### Crystals that contain boron: selection by estimated Vickers hardness

This section searches 15 crystals that contain boron for a crystal with an estimated Vickers hardness of 9.41 GPa, allowing a deviation of 0.60 GPa. Calculations with PET-MAD-S 1.6 in UPET are carried out for one candidate after another. The table below lists the formation energy of each candidate, taken from earlier calculations.

\begin{tabular}{lr}
\hline
candidate & formation energy (eV/atom) \\
\hline
AlB2PN2 (I-4m2) & -0.709 \\
GaBAsP (Pmm2) & -0.177 \\
InBSbP (P3m1) & 0.033 \\
Ga2BN3 (R3) & -0.622 \\
GaB2P3 (I-4m2) & -0.327 \\
GaBSbP (P3m1) & -0.106 \\
Ga2InB3As2P4 (P1) & -0.077 \\
AlInB2P4 (R3m) & -0.149 \\
InB3Sb4 (P-43m) & 0.444 \\
AlBSbP (P3m1) & -0.152 \\
InBSbAs (R3m) & 0.100 \\
GaB2P3 (Imm2) & -0.361 \\
InBSbAs (P3m1) & 0.118 \\
Ga2BSb3 (P3m1) & 0.083 \\
InB2P3 (R3) & -0.016 \\
\hline
\end{tabular}

Earlier results for crystals that contain boron indicate that the formation energy and the estimated Vickers hardness mostly move in opposite directions. Candidates with a higher formation energy are therefore expected to have a lower estimated Vickers hardness. For the first candidate, InB3Sb4, the calculated estimated Vickers hardness is 6.77 GPa. The result lies below the target, so the search turns to InBSbAs (P3m1), whose formation energy of 0.118 eV/atom is lower. Its calculated value is 5.95 GPa. Here the rule of thumb fails: InBSbAs (P3m1) moves the result away from the target. The formation energy alone cannot predict the outcome, so the search proceeds. Since the result is below the target, a crystal with a lower formation energy is chosen next. This is Ga2InB3As2P4, whose formation energy is −0.077 eV/atom, and its result is 9.67 GPa. That result is within the tolerance, so this is the crystal that was sought.